Using UPET with PET-MAD-S 1.6, I searched for the pressure at which the lattice parameter a of ZnHgS2 (P6_3mc) comes to 3.940 Å, within 0.005 Å. The settings we could run are 0, 1.5, 3 and 4.5 GPa. Nothing in between was computed.

At 4.5 GPa the result is 3.878 Å. Pressure usually shortens the lattice parameters. Given that the value is too low, 3 GPa is the sensible next setting, and it gives 3.909 Å. Drawing a straight line through the last two results puts the target near 1.5 GPa. I ran the nearest setting, 1.5 GPa, and got 3.941 Å. Good enough. The search ends here, after three runs in total.